We determine, through calculations with PBEsol in VASP 6.6.1, the strain along [001] under uniaxial stress at which the maximum zone-centre phonon frequency without LO shift of CsKHCl (P4mm) equals 523 cm⁻¹ within 2 cm⁻¹. Only the settings -1.2, 0, +1.2 and +2.4 % were available for the calculations, and any answer must be drawn from them.

The search opens with a run at +1.2 %, which gives 546 cm⁻¹. This is too high, and a single run does not show which way to go, so a second run is made at 0 %. It gives 535 cm⁻¹. Following a linear estimate of about -1.3 % from the last two runs, we take the closest available setting, -1.2 %, which gives 522 cm⁻¹. The value is therefore acceptable, and the search concludes after three runs in total.